**Finding the biaxial strain in the (001) plane that gives CoCu (Pmm2) a set strain normal to the plane**

Find, with PBEsol in GPAW, the biaxial strain in the (001) plane that gives CoCu (Pmm2) a strain normal to the plane of 1.4 % within 0.1 %. The available settings are -1.5, -0.75, +0.75 and +1.5 %, and no others.

First, at +1.5 %, the result is -1.2 %.

Because a crystal that is stretched in a plane usually gets thinner across it, a value that is too low calls for -0.75 %. Result: 0.7 %.

Drawing a straight line through the last two results gives roughly -1.58 %. The closest setting, -1.5 %, yields 1.4 %.

This matches 1.4 % within the tolerance. The search ends after three runs.